The question now is at which pressure the band gap of ZrTiS4 (P-3m1) reaches 0.400 eV, to within 0.010 eV. I answer it with r2SCAN+D3(BJ) calculations in the unnamed plane-wave code. Keep in mind that the only settings I am able to compute are 0, 0.5, 1, 1.5 and 2 GPa.

Starting at 1.5 GPa, I find 0.343 eV.

Too low, then. I do not yet know which way to move, so I try 1 GPa, which gives 0.399 eV.

The result lies within the tolerance of the target, so I am done after two runs.